Among 13 crystals that contain aluminium, I searched for one with a minimum direct gap of 1.2 eV, to within 0.1 eV, calculating candidates one by one with LDA in GPAW. I used structures relaxed with PBE+D3(BJ) as input for these calculations. For each candidate the table gives the known mean atomic mass.

| candidate | structure | mean atomic mass (u) |
|---|---|---|
| AlGaIn2Se3S | P3m1 | 74 |
| AlB5P6 | Amm2 | 22 |
| AlB3As4 | P-6m2 | 45 |
| AlB3As4 | Imm2 | 45 |
| Al2CdSiO6 | P-3m1 | 29 |
| AlGa4In3Se8 | P3m1 | 80 |
| AlClO | Pmmn | 26 |
| AlB5N6 | P-62m | 14 |
| LiAlBr4 | Cmmm | 59 |
| YAlO3 | R3m | 33 |
| AlGa2InSe4 | P3m1 | 75 |
| AlGaO3 | R3m | 29 |
| AlPSe4 | I222 | 62 |

In earlier results for crystals that contain aluminium, the mean atomic mass and the minimum direct gap mostly move in opposite directions, with a higher mean atomic mass usually meaning a smaller minimum direct gap. This guides my choice. I start with LiAlBr4, which gives 2.1 eV. To bring the value down I go to a higher mean atomic mass: AlGa2InSe4 at 75 u gives 0.7 eV. The last two results define a straight line that reaches the target at a mean atomic mass of about 69 u. Of the candidates not yet calculated, AlGaIn2Se3S (74 u) is closest, and its result is 0.4 eV. The rule of thumb fails for AlGaIn2Se3S: the result moved away from the target. Clearly the mean atomic mass is not all that matters. I keep searching. To bring the value up I go to a lower mean atomic mass: AlPSe4 at 62 u gives 1.2 eV. I stopped here, since this crystal fits the target of 1.2 eV.